Calculations with PET-MAD-S 1.6 in UPET 0.3.1 were used to determine at which share of In replaced by Al the transverse speed of sound of In6As5P (Pm) comes to 2.9 km/s, within 0.1 km/s. Runs are available at 16.7, 66.7, 83.3 and 100 % and at no other settings, which means the setting in question can only be one of these.

The first run, at 100 %, gives 3.4 km/s.

With the first run placed at an extreme setting and its result too high, the remaining choices all lay on one side of it. The search therefore continued with 66.7 %, and the result there was 2.9 km/s. This satisfies the tolerance, and the search is complete.